The question here is which thickness of a film with (11-20) faces brings the maximum atomic spin moment of Al3Co (R-3m) to 1.605 μB within 0.005 μB. It is answered with r2SCAN calculations in VASP. All structures used here had first been relaxed with PBEsol. The choice is limited to 4.2, 5.6, 7 and 8.4 Å, because runs were possible only at these settings.

We start at 5.6 Å, which gives 1.556 μB. Because the value is too low and one run gives no direction, a second calculation is done at 7 Å. The result is 1.527 μB.

The last step went the wrong way, so the next run is at 4.2 Å, on the other side. It gives 1.608 μB. The difference from the target is within the tolerance, and the search was complete after three runs.